Using SIESTA with LDA, we search for the biaxial strain in the (001) plane at which the band gap of KTiCuN2 (P-4m2) equals 1.07 eV within 0.01 eV. Calculations can only be run at the following settings: -0.5, 0, +0.5 and +1 %.

A first run at 0 % yields 1.13 eV. This is too high. With only one run it is not clear which way to go, so a second run is made at +0.5 %. It gives 1.10 eV. From a straight line through the two most recent points, the target lies near +1.00 %. At +1 %, the nearest available setting, the result is 1.06 eV. The target of 1.07 eV is met within the tolerance, and the search ends here.